### Finding the strain along [11-20] under uniaxial stress that gives RuMo (WC type) a chosen uniaxial stress

We want the strain along [11-20] under uniaxial stress at which RuMo (WC type) has a uniaxial stress of 5.049 GPa, give or take 0.600 GPa, and find it with PBEsol in VASP. The runs are restricted to -2, -1, +1 and +2 %. No other settings can be used.

At -2 %, the first value obtained is -7.358 GPa. As more stretching needs more tensile stress, and the result so far is too low, -1 % is tried next. It yields -3.317 GPa. On a straight line through the two most recent points, the target would be met at about +1.1 %. The closest available setting, +1 %, gives 2.820 GPa. A straight line through the last two runs reaches the target at about +1.7 %. The nearest available setting is +2 %, which gives 5.334 GPa. That is close enough to the target of 5.049 GPa, and the search stops after four runs.